**Picking out a crystal with the right net spin moment per atom from films that contain selenium**

Our goal is a crystal with a net spin moment per atom of 0.914 μB, within 0.040 μB, chosen from 11 films that contain selenium. The calculations use r2SCAN in the unnamed plane-wave code, and we run them for one candidate at a time. These calculations did not relax the structures themselves. The structures had already been relaxed with PBEsol. Before we begin, it helps to look at the density of states near the Fermi level of each candidate. The values come from earlier calculations and are shown below.

<table>
<tr><th>candidate</th><th>crystal structure</th><th>film</th><th>DOS within 0.2 eV of the Fermi level (states/eV per atom)</th></tr>
<tr><td>V2SeO3(100)</td><td>–</td><td>9 Å, Se at the surface</td><td>0.31</td></tr>
<tr><td>Ti2Ru2SeO7(010)</td><td>–</td><td>13 Å, Se at the surface</td><td>0.38</td></tr>
<tr><td>Hf2V2SeO7(010)</td><td>–</td><td>13 Å, Se at the surface</td><td>0.26</td></tr>
<tr><td>V5Se2O8(100)</td><td>–</td><td>11 Å, Se at the surface</td><td>0.36</td></tr>
<tr><td>La2Co2Se2O3(100)</td><td>I4/mmm</td><td>4.0 Å</td><td>0.40</td></tr>
<tr><td>HfVSe4(001)</td><td>P2_1/c</td><td>11.9 Å</td><td>0.38</td></tr>
<tr><td>Mn3Te2Se4(001)</td><td>–</td><td>9 Å, Te at the surface</td><td>0.35</td></tr>
<tr><td>MnSe2(001)</td><td>–</td><td>9 Å, Se at the surface</td><td>0.49</td></tr>
<tr><td>ZrVSe4(010)</td><td>Pc</td><td>19.0 Å</td><td>0.33</td></tr>
<tr><td>GaMo4Se8(001)</td><td>F-43m</td><td>15.2 Å</td><td>0.26</td></tr>
<tr><td>MnFeSeS(11-20)</td><td>R3m</td><td>7.0 Å</td><td>0.50</td></tr>
</table>

Earlier results for films that contain selenium show that those with a higher density of states near the Fermi level mostly have a larger net spin moment per atom as well. We can use this to guide our choice among the candidates.

We start with Hf2V2SeO7(010), whose net spin moment per atom comes out as 0.183 μB.

Too low, so next comes Ti2Ru2SeO7(010) with a higher density of states near the Fermi level of 0.38 states/eV per atom, giving 0.332 μB.

Since the value is too low, a crystal with a higher density of states near the Fermi level is chosen next. This is MnSe2(001), with 0.49 states/eV per atom, and it gives 0.912 μB.

This falls within the tolerance, so the search is complete after three runs, and this crystal is our answer.